**Share of Ni replaced by Pt as a control on the mean nearest-neighbour distance of ScNi5 (P6/mmm)**

At which share of Ni replaced by Pt does the mean nearest-neighbour distance of ScNi5 (P6/mmm) come to 2.50 Å, within 0.02 Å? Calculations with PBEsol in VASP are used to answer this. The available settings were limited to 0, 20, 60, 80 and 100 %.

With the setting at 80 %, the first result is 2.58 Å. Since the value is above the target and a single run gives no direction, a second run follows at 100 %, giving 2.69 Å. Drawing a straight line through the last two results puts the target at about 65 %. Of the available settings, 60 % is nearest, and it gives 2.54 Å. The last step went the right way but not far enough, so the next run is at 20 %, further on. It gives 2.44 Å. Between 20 % and 60 %, two neighbouring settings, the result passes through 2.50 Å, but neither one lies within the tolerance. The nearest result is 2.54 Å for 60 %. A straight line between them would reach the target at roughly 44 %.